For Re (Pm-3m), the question is which volume per atom gives a pressure of −0.5 GPa, to within 0.2 GPa. It is answered with PBEsol calculations in the unnamed plane-wave code. Only the following settings can be calculated: 15.329, 15.995, 16.618, 16.662, 17.995 and 18.661 Å³.

A first run at 17.995 Å³ yields −18.7 GPa. 15.995 Å³ is chosen next because the value is too low and a smaller volume means a higher pressure. It gives 11.9 GPa.

A straight line through the last two runs reaches the target at about 16.805 Å³. The nearest available setting is 16.662 Å³, which gives −0.6 GPa. The result is close enough to the target, and no further runs are needed.

For reference, the runs are tabulated here in the sequence in which they were made.

| volume per atom (Å³) | pressure (GPa) |
|---|---|
| 17.995 | −18.7 |
| 15.995 | 11.9 |
| 16.662 | −0.6 |